## Searching among films with (100) faces for a target ionisation energy

Among 10 films with (100) faces, the aim is to find one with an ionisation energy of 5.3 eV, within 0.1 eV, calculating one candidate at a time with PBE in SIESTA.

The table below lists the mean nearest-neighbour distance of each candidate, taken from earlier calculations.

```
candidate      crystal structure    film  mean nearest-neighbour distance (Å)
ZrO2(100)               P4_2/nmc  12.7 Å                               2.0697
Al2GaAs3(100)              I-4m2   8.0 Å                               2.4781
HfGeO4(100)                 Cmmm   9.8 Å                               1.9354
ZrTiO4(100)                 Pmma   3.9 Å                               1.9080
BaTa2O6(100)                Pbam   6.1 Å                               1.9991
HfTiO4(100)               Pmn2_1   7.8 Å                               1.8597
Cd4HgS5(100)               I-4m2   8.4 Å                               2.5210
CaSc2CO2(100)             I4/mmm   3.9 Å                               2.1028
GeO2(100)               P4_12_12   5.0 Å                               1.8006
Ga2Te5(100)                 I4/m   7.9 Å                               2.6944
```

As earlier results for films with (100) faces show, those with a larger mean nearest-neighbour distance tend to have a lower ionisation energy, which serves as a guide in choosing candidates. A first calculation for GeO2(100) yields 8.2 eV. The result is too high, so the next candidate should have a larger mean nearest-neighbour distance: CaSc2CO2(100), at 2.1028 Å, which gives 1.9 eV. From a straight line through the last two points, a mean nearest-neighbour distance of about 1.9397 Å should meet the target. The nearest candidate left is HfGeO4(100), at 1.9354 Å, giving 7.5 eV. The last two results, joined by a straight line, point to a mean nearest-neighbour distance of about 2.0012 Å. With 1.9991 Å, BaTa2O6(100) comes closest of the remaining candidates. Its result is 5.3 eV. Since the result is close enough to the target of 5.3 eV, this is the crystal sought, found after four runs.